The aim is to find, among 12 crystals of space group I4/mcm that contain oxygen, one with a maximum zone-centre phonon frequency without LO shift of 862 cm⁻¹ (tolerance 7 cm⁻¹). Candidates are calculated one by one using PBE in VASP 6.6.1. For each candidate, the volume per atom is already known from earlier calculations and is given here.

```
candidate  volume per atom (Å³)
GaBiO3                    11.97
SrZrO3                    14.21
AlGaO3                     9.75
SrHfO3                    13.90
SrSnO3                    13.76
LaAlO3                    11.13
LaLuO3                    14.65
SrTiO3                    12.23
ScAlO3                     9.62
YAlO3                     10.30
MgTiO3                    10.64
AlInO3                    10.27
```

The choice was guided by earlier results for crystals of space group I4/mcm that contain oxygen: where the volume per atom is larger, the maximum zone-centre phonon frequency without LO shift is mostly lower. A first calculation for GaBiO3 returns 670 cm⁻¹. With the result too low, the next choice is AlGaO3, which has a smaller volume per atom (9.75 Å³). The calculation gives 1152 cm⁻¹. Taking the last two results as points on a straight line places the target at a volume per atom near 11.09 Å³. With 11.13 Å³, LaAlO3 is the nearest remaining candidate. It gives 730 cm⁻¹. Draw a straight line through the last two results. It reaches the target near a volume per atom of 10.70 Å³. The closest remaining candidate is MgTiO3 (10.64 Å³), and it gives 860 cm⁻¹. The search ends with this crystal, whose result is within the tolerance.